At which biaxial strain in the (10-10) plane does the volume per atom of Nb5C2N3 (R-3m) reach 11.124 Å³, within 0.020 Å³? Calculations with PET-OMAD-S in UPET 0.3.1 answer this. The available settings are limited to 0, +1, +2 and +3 %.

At 0 % the result is 10.765 Å³.

So far the result is too low, and because stretching a crystal usually gives it more volume, the search moves to +1 %: 10.879 Å³.

The last two runs, joined by a straight line, put the target at about +3.1 %. The run at +3 %, nearest available, gives 11.117 Å³.

The result is within the tolerance, and the search stops.